## GaN (wurtzite): choice of biaxial strain in the (0001) plane for a target band gap

At what biaxial strain in the (0001) plane does the band gap of GaN (wurtzite) reach 1.909 eV, within 0.009 eV? Calculations with WC in FLEUR MaX-R8.1 answer this. The geometries used here come from an earlier relaxation with PBEsol. Only -1.5, -0.75, 0, +0.75 and +1.5 % can be used as settings.

The first calculation is done at +0.75 %. It gives 1.814 eV. The value lies below the target. A second point is needed. At -0.75 %, the result is 1.906 eV. This lies close enough to the target of 1.909 eV. The search stops after two runs.